# Which thickness of a film with (0001) faces puts the electron affinity of Na3Bi (P6_3/mmc) where I want it

Using PBEsol in GPAW 26.7.0, I vary the thickness of a film with (0001) faces until the electron affinity of Na3Bi (P6_3/mmc) is 2.571 eV to within 0.010 eV. The settings open to me are 4.8, 9.6, 14.4 and 19.3 Å, and nothing else.

At 9.6 Å the result is 2.703 eV.

Too high. With a single point I cannot tell the direction, so I tried 4.8 Å as well and got 2.570 eV.

Good enough: the result is within tolerance, and I made two runs in total.